Screening sheets that contain bromine by ionisation energy

Which of 14 sheets that contain bromine has an ionisation energy of 6.332 eV, within 0.070 eV? The ionisation energy is calculated with PBE in VASP, one candidate at a time. Before these calculations, the crystal structures were relaxed with PBEsol.

Here is the band gap for each candidate, taken from earlier calculations.

| candidate | band gap (eV) |
|---|---|
| Na2ReI3Br3 | 0.996 |
| NbSeSBr2 | 1.461 |
| CdGeBr2Cl4 | 2.269 |
| Na2ReBr6 | 1.155 |
| Na2ReIBr5 | 1.095 |
| CrBrO | 0.585 |
| SnBr2 | 2.177 |
| SbBrO | 1.737 |
| AlBr3 | 4.105 |
| IrBr3 | 1.837 |
| CdGeBr6 | 1.606 |
| CdGeBr4Cl2 | 1.880 |
| MnBr2 | 1.404 |
| Na2ReI4Br2 | 0.956 |

For sheets that contain bromine, earlier data suggest the band gap and the ionisation energy mostly rise together: a larger band gap usually means a higher ionisation energy. This steers the search. First up is CdGeBr2Cl4, which gives 7.320 eV. That is too high, so a crystal with a smaller band gap is next: Na2ReI3Br3, whose band gap is 0.996 eV. It gives 6.058 eV. A straight line through the last two results puts the target at a band gap of about 1.272 eV. Of the crystals left, Na2ReBr6 comes nearest, at 1.155 eV, and gives 6.246 eV. Below target. Next is MnBr2, chosen for its larger band gap (1.404 eV), and it gives 5.826 eV. Here the rule of thumb fails: MnBr2 lands further from the target. Band gap is clearly only part of the picture. The search continues. Since the value falls short, we turn to SnBr2, with a larger band gap of 2.177 eV. The result is 6.345 eV. This is the crystal we were looking for, found after five runs.